Which pressure brings the volume per atom of VPb2Se2ClO8 (P2_1) to 15.70 Å³, within 0.09 Å³, was established by successive PET-OMat-S calculations with UPET. Calculations are available only at 0, 2, 4 and 6 GPa, so the search is confined to these settings.

The value obtained at 0 GPa, the starting point, is 16.60 Å³. It is known that pressure lowers the volume per atom. As the result so far was too high, the search continued with 2 GPa, yielding 15.76 Å³. That result falls within the tolerance, which brought the search to an end.